For Nb2AlC (P6_3/mmc), the pressure giving a minimum optical phonon frequency of 91.1 cm⁻¹ (within 0.4 cm⁻¹) is determined by a series of PBE runs in the unnamed code. Calculations are available for 0, 3, 6 and 12 GPa only.

A first run at 0 GPa gives 82.6 cm⁻¹. A value that is too low was obtained in the first run, which used the extreme setting. Only one side is therefore left, and 6 GPa is run next, giving 87.1 cm⁻¹.

From the last two runs, a straight line suggests about 11.3 GPa. The closest setting available is 12 GPa, which yields 91.0 cm⁻¹. The target is thus met within the tolerance after three runs.